## Finding the thickness of a hydrogen-capped film with (111) faces that gives C (diamond) the wanted ionisation energy

At which thickness of a hydrogen-capped film with (111) faces does the ionisation energy of C (diamond) come to 3.484 eV, within 0.020 eV? We answer this with calculations using PBE in GPAW 26.7.0. Only the settings 6.2, 10.3, 14.4 and 18.6 Å were available for the calculations.

The first run, at 18.6 Å, gives 3.431 eV. Because the starting setting was already at the edge of the range, a result that is too low leaves the search with only one direction to move in. Trying 10.3 Å next gives 3.583 eV. Since the results at 10.3 Å and 18.6 Å bracket the target, the next run is at 14.4 Å, in between. The result is 3.482 eV. The result is within the tolerance, so the search is complete after three runs in total.